**Matching a target density within a set of crystals of two elements**

The aim of this numerical experiment is to find, among 11 crystals of two elements, one whose density is 4.89 g/cm³ within 0.30 g/cm³. The density is calculated with PBEsol+D4 in GPAW, one candidate at a time.

To guide the search, we use the mean atomic mass, which is known for each candidate and is shown below.

| candidate | mean atomic mass (u) |
|---|---|
| TiSe (P4/nmm) | 63.42 |
| ZnSe (zinc blende) | 72.18 |
| IrSn2 (fluorite) | 143.21 |
| MgS3 (Pmm2) | 30.12 |
| NiPt3 (Cu3Au type) | 160.98 |
| HfS2 (CdI2 type) | 80.87 |
| TiCo3 (Cu3Au type) | 56.17 |
| Ti3Sn (Cu3Au type) | 65.58 |
| MnS (zinc blende) | 43.50 |
| NbRh (P4/mmm) | 97.91 |
| Ti3Ta (Fm-3m) | 81.14 |

Earlier results for crystals of two elements show that those with a higher mean atomic mass mostly also have a higher density, and this guides the choice of the next candidate.

For Ti3Sn, with which the search opens, the result is 6.36 g/cm³.

Because the last result is too high, we move to TiCo3, whose mean atomic mass of 56.17 u is lower. The calculation yields 8.46 g/cm³.

The result for TiCo3 moved away from the target, contrary to the rule of thumb, so the mean atomic mass is evidently not the only factor. The search continues nonetheless. To bring the value down toward the target, a crystal with a lower mean atomic mass is chosen next: MgS3, at 30.12 u, which gives 2.83 g/cm³.

From the last two results on a straight line, the target lies at about 39.65 u in mean atomic mass. The run on MnS (43.50 u) gives 4.95 g/cm³.

This lies within the tolerance around the target of 4.89 g/cm³, so this crystal is the one sought, found after four runs.